Task: find the biaxial strain in the (0001) plane at which the volume per atom of Hg2SeS (P3m1) reaches 26.2 Å³, within 0.1 Å³. Calculations use PBEsol in GPAW 26.7.0. Runs can only be made at the following settings: -3.6, -2.4, -1.2 and 0 %.

Run 1 at 0 %: 27.3 Å³. Status: the value is too high. It is known that stretching a crystal usually gives it more volume. Setting −1.2 % lies on the side this indicates, and its result is 26.9 Å³. By a linear estimate the target lies at about −3.3 %. The nearest setting, −3.6 %, is run next and gives 26.2 Å³. The search ends here, since the result is close enough to the target. Total: three runs.